Among 10 films with (11-20) faces, we seek one whose ionisation energy equals 4.45 eV within 0.06 eV, evaluating the candidates one after another with PBE in GPAW 26.7.0. The band gap of each candidate is known from earlier calculations and is listed in the following table.

| candidate | crystal structure | film | band gap (eV) |
|---|---|---|---|
| MgTe(11-20) | wurtzite | 11.5 Å | 2.62 |
| Al2GaSb2As(11-20) | P3m1 | 6.4 Å | 0.20 |
| Ga2CS(11-20) | R3m | 7.0 Å | 1.00 |
| Ba2AgAuBi2(11-20) | P-6m2 | 10.0 Å | 0.34 |
| CdHgS2(11-20) | R3m | 4.2 Å | 1.62 |
| Ga2SbAs(11-20) | P3m1 | 8.4 Å | 1.11 |
| In3Sb2P(11-20) | P3m1 | 9.1 Å | 0.79 |
| CdSnTe3(11-20) | R3m | 8.7 Å | 0.76 |
| GaAuTeS(11-20) | R3m | 8.5 Å | 1.14 |
| AgSbTe2(11-20) | R-3m | 8.7 Å | 0.29 |

Since earlier results for films with (11-20) faces show a larger band gap mostly accompanying a higher ionisation energy, the search among them relied on this tendency.

1. Starting with GaAuTeS(11-20), the calculated ionisation energy is 5.29 eV.
2. With the result too high, the search moves to Ba2AgAuBi2(11-20), whose band gap of 0.34 eV is smaller, and obtains 3.55 eV.
3. The straight line through the last two points reaches the target at a band gap near 0.75 eV, and CdSnTe3(11-20), whose band gap of 0.76 eV is closest among those left, yields 4.79 eV.

Taken together, the results so far and the rule that guided the search place the wanted crystal at a band gap between 0.34 eV and 0.76 eV, yet none of the candidates still untried falls in that interval. The closest result came from CdSnTe3(11-20), at 4.79 eV, and the search ends here after three runs.